Tuning the mean nearest-neighbour distance of SrS (rock salt) by pressure

At which pressure does SrS (rock salt) have a mean nearest-neighbour distance of 2.9958 Å? Tolerance 0.0060 Å. Runs use PBE in GPAW. We can compute at 0, 2, 4, 6 and 8 GPa and at no other settings.

Initial setting 0 GPa. Got 3.0321 Å. So far the value is too high. We know that pressure usually brings the atoms closer together. That points to 4 GPa, which gives 2.9617 Å. A line through the last two points hits the target near 2.1 GPa. Closest option is 2 GPa. Got 2.9942 Å. This meets the target of 2.9958 Å. Done after three runs.